Using PBE in SIESTA, we will search for the biaxial strain in the (0001) plane at which the density of KNbSe2 (P6_3/mmc) comes to 5.309 g/cm³, allowing a deviation of 0.010 g/cm³. Keep in mind that runs can only be done at the following settings: -3, -2, -1 and 0 %.

To begin, a run at 0 % yields 5.147 g/cm³. So far the value is too low. Since stretching a crystal usually lowers its density, the next setting should lie on the side this points to, so we try −2 %. It gives 5.306 g/cm³. Since this lies within the tolerance, no further runs are needed.